# Search for a target surface energy among films with (0001) faces

The search seeks, among 12 films with (0001) faces, one with a surface energy of 0.70 J/m² to within 0.08 J/m², calculating each candidate in turn with PBE in VASP. Earlier calculations provide the mean nearest-neighbour distance for every candidate, as shown below.

| candidate | crystal structure | film | mean nearest-neighbour distance (Å) |
|---|---|---|---|
| NbC(0001) | P6_3/mmc | 11.1 Å | 2.1294 |
| Si3N4(0001) | P6_3/m | 7.3 Å | 1.6862 |
| Mn3Ge(0001) | P6_3/mmc | 8.3 Å | 2.5097 |
| Ni3Sn(0001) | P6_3/mmc | 6.4 Å | 2.5638 |
| Ga2O3(0001) | R-3c | 4.5 Å | 1.8452 |
| MoSi2(0001) | P6_222 | 4.4 Å | 2.5143 |
| Pb(0001) | hcp | 8.9 Å | 3.5151 |
| Na3P(0001) | P6_3/mmc | 4.4 Å | 2.8912 |
| TaSi2(0001) | P6_422 | 11.0 Å | 2.5944 |
| Ag(0001) | hcp | 9.6 Å | 2.9158 |
| Sm(0001) | R-3m | 6.1 Å | 3.6732 |
| Au(0001) | hcp | 7.3 Å | 2.9215 |

Candidates are selected according to a trend among films with (0001) faces: earlier results show that a larger mean nearest-neighbour distance mostly goes with a lower surface energy.

Ga2O3(0001) is taken first and gives 0.97 J/m². The value is too high. NbC(0001) is calculated next, because its mean nearest-neighbour distance of 2.1294 Å is larger. The result is 1.81 J/m². NbC(0001) moves the result away from the target, so more than mean nearest-neighbour distance matters. To lower the result, Au(0001), with a larger mean nearest-neighbour distance of 2.9215 Å, is calculated next: 0.67 J/m². This crystal meets the criterion, and the search concludes after three runs.